The question is this. At which biaxial strain in the (001) plane does the in-plane stress of HgO (Pnma) reach -0.9 GPa, within 0.2 GPa? We answer it with calculations using HSE06+D3 in VASP. Only a fixed set of settings can be run: -2, -1, +1 and +2 %.

The search begins at +1 %, and this run gives 0.8 GPa.

Here the result is too high. Since more stretching needs more tensile stress, we can tell where to look rather than guess. The next run uses -2 %, and it yields -1.5 GPa.

From the last two points, a straight line predicts the target at roughly -1.2 %. At -1 %, the nearest available setting, we get -0.8 GPa.

The result lies within the tolerance, so no further runs are needed.